MACE-MPA-0+D3(BJ) calculations in MACE are run one candidate at a time to find which of 8 crystals that contain oxygen has an elastic constant C44 of 91.57 GPa, within 4.00 GPa.

For the candidates, earlier calculations provide the formation energy listed here.

```
candidate                  formation energy (eV/atom)
ZrHf3O8 (R-3m)                                  -3.69
AlGaCu2O4 (R-3m)                                -1.85
LuAl2GaO6 (R3)                                  -3.08
SrTiO3 (cubic perovskite)                       -3.39
LaIO (P4/nmm)                                   -3.13
Al2AsPO8 (I-4)                                  -2.48
Ba2ZrTiO6 (Fm-3m)                               -3.39
La2LuYO6 (P3m1)                                 -3.70
```

Guiding the choice here is a trend from earlier results for crystals that contain oxygen, in which a higher formation energy mostly comes with a lower elastic constant C44. Starting with ZrHf3O8, the elastic constant C44 comes out as 181.01 GPa. Since the result is too high, Al2AsPO8 is chosen for its higher formation energy (-2.48 eV/atom). It gives 17.20 GPa. A straight line through the last two results puts the target at a formation energy of about -3.03 eV/atom. Of those left, LuAl2GaO6 comes nearest (-3.08 eV/atom), and it gives 94.11 GPa. This matches the target of 91.57 GPa within the tolerance, and after three runs the crystal sought has been found.